The question here is at which share of Te replaced by Se the density of ScTe (P6_3/mmc) reaches 5.39 g/cm³, within 0.04 g/cm³. Calculations with PET-MAD-S 1.6 in UPET answer it. Since the calculations can only be done at 0, 25, 62.5, 87.5 and 100 %, the question really comes down to which of these settings gets closest.

The first run, at 25 %, gives 5.50 g/cm³. That is too high, and one run alone does not tell which way to go, so the second run is at 87.5 %. It gives 5.14 g/cm³.

The results at 25 % and 87.5 % bracket the target. A run at 62.5 %, between them, gives 5.30 g/cm³. No setting hits the target. The results for 25 % and 62.5 %, which are neighbours in the range, bracket 5.39 g/cm³, but neither is within the tolerance. The closer of the two is 62.5 %, at 5.30 g/cm³. A straight line between them reaches 5.39 g/cm³ at about 46 %.

Below are all the runs described above, listed in the order I made them.

```
share replaced (%)  density (g/cm³)
25                             5.50
87.5                           5.14
62.5                           5.30
```